Searching crystals that contain lanthanum for a target elastic constant C13

The task is to identify which of 15 crystals that contain lanthanum reaches an elastic constant C13 of 32 GPa within 5 GPa. Calculations with MACE-MPA-0+D3(BJ) in MACE 0.3.16 treat one candidate at a time. The mean nearest-neighbour distance of the candidates, as obtained in earlier calculations, is summarised in the following table.

| candidate | structure | mean nearest-neighbour distance (Å) |
|---|---|---|
| LaSc2RuO6 | R3 | 2.073 |
| LaInTe3 | P3m1 | 2.937 |
| LaAlO3 | R-3c | 2.025 |
| LaAl2GaO6 | R3 | 1.965 |
| La2Ag2Ge3O10 | I4/mmm | 2.002 |
| LaYGeI2 | R3m | 3.062 |
| LaYAl2O6 | P4/mmm | 2.022 |
| La2TiBiO6 | R3 | 2.111 |
| LaTaSi2O8 | I-4m2 | 1.749 |
| La2LuYO6 | P3m1 | 2.298 |
| La2GeCl2 | R-3m | 2.964 |
| NaLaAu4O8 | I-4 | 2.100 |
| LaLuAl2O6 | P-3m1 | 1.941 |
| LaScO3 | P3m1 | 2.187 |
| LaYAl2O6 | P-3m1 | 1.950 |

Within crystals that contain lanthanum, earlier results link a larger mean nearest-neighbour distance to a smaller value of elastic constant C13 in most cases. The candidates are chosen accordingly.

1. First, LaScO3 is calculated, giving an elastic constant C13 of 78 GPa.
2. This result is too high, so the next candidate has a larger mean nearest-neighbour distance: LaInTe3, with 2.937 Å. It gives 30 GPa.

This is the crystal that was looked for, and the search ends.